### Selecting from crystals of space group Pmm2 by minimum direct gap

We look for a crystal with a minimum direct gap of 1.347 eV within 0.070 eV among 9 crystals of space group Pmm2. Each candidate gets its own PBEsol calculation in VASP.

The table below lists the mean nearest-neighbour distance for each candidate, taken from earlier calculations.

```
candidate,mean nearest-neighbour distance (Å)
Hf3SiO8,1.90
HfPbSO2,2.31
TaPb2BiO6,2.08
Sr2NbBiO6,2.08
BeCdTeSe,2.43
BeCdSeS,2.27
Ba2ZrTiO6,2.14
SrMgHfPbO6,2.10
Al8BiAs7,2.47
```

We let earlier results guide the choice: for crystals of space group Pmm2, the minimum direct gap is mostly smaller where the mean nearest-neighbour distance is larger.

TaPb2BiO6 comes first. Its minimum direct gap is 1.608 eV.

Too high, so we turn to a larger mean nearest-neighbour distance and pick Ba2ZrTiO6 (2.14 Å). The result is 2.682 eV.

The rule of thumb fails for Ba2ZrTiO6: its result moves away from the target. The mean nearest-neighbour distance is not all that counts, and the search continues. Since the value is too high, we choose Al8BiAs7, with a larger mean nearest-neighbour distance of 2.47 Å, and obtain 0.546 eV.

A linear estimate from the last two results suggests a mean nearest-neighbour distance of roughly 2.35 Å. The closest remaining candidate is HfPbSO2 (2.31 Å), which yields 1.375 eV.

This meets the target 1.347 eV, so this crystal is the one we look for. The search ends after four runs.